Finding the biaxial strain in its plane at which WMoSe4 (single layer) has the required ionisation energy

The aim is to find the biaxial strain in its plane at which the ionisation energy of WMoSe4 (single layer) comes to 5.214 eV, within 0.008 eV, using PBE calculations in PySCF 2.15.1. The accessible settings are limited to -1.6, -0.8, 0, +0.8 and +1.6 %, and no intermediate values can be run.

The search starts at 0 %, which gives 5.152 eV. This is too low, and one run does not show which way to go, so a second run is made at -1.6 %. It gives 5.074 eV. Using a straight line through the last two runs, the estimate is about +1.27 %. The nearest setting, +1.6 %, yields 5.234 eV. The target lies between the results at 0 % and +1.6 %, so the next run is at +0.8 %, between the two. It gives 5.192 eV. Between the neighbouring settings +0.8 % and +1.6 % lies the target of 5.214 eV, but neither result is within the tolerance. The nearest result belongs to +1.6 %, at 5.234 eV. Interpolating linearly between the two gives about +1.22 % as the point where the target would be reached.

For reference, the complete set of runs is collected here in the order they were made.

| strain (%) | ionisation energy (eV) |
|---|---|
| 0 | 5.152 |
| -1.6 | 5.074 |
| 1.6 | 5.234 |
| 0.8 | 5.192 |